Using VASP 6.6.1 and r2SCAN, the formation energy of 9 crystals that contain nickel is calculated candidate by candidate until one reaches -0.1244 eV/atom within 0.0200 eV/atom.

Earlier calculations give the following values of mean nearest-neighbour distance for the candidates.

```
candidate           mean nearest-neighbour distance (Å)
Fe4NiCu2Pt (Amm2)                                 2.515
Al9Ni (P-6m2)                                     2.696
Ta2Ni5Pd5 (Pmmm)                                  2.621
CoNi2PtSi4 (Pm)                                   2.291
NiPd3Si3Ge (Pm)                                   2.400
VNi3 (Pmmn)                                       2.460
Mg2Ni (I4/mcm)                                    2.628
Nb3Ni3Si2GeSn (Pm)                                2.391
Ni7Si2Ge2 (P3m1)                                  2.311
```

Among crystals that contain nickel, earlier results show that the formation energy is mostly higher where the mean nearest-neighbour distance is larger. This rule guides the search. The first candidate is NiPd3Si3Ge, whose formation energy comes out as -0.4509 eV/atom. Too low, then. Next is Al9Ni, whose mean nearest-neighbour distance of 2.696 Å is larger, and it yields -0.0637 eV/atom. Next, a linear estimate gives a mean nearest-neighbour distance of about 2.650 Å, and Mg2Ni, with 2.628 Å, is the closest candidate left. It gives -0.1330 eV/atom. With this crystal the search ends after three runs.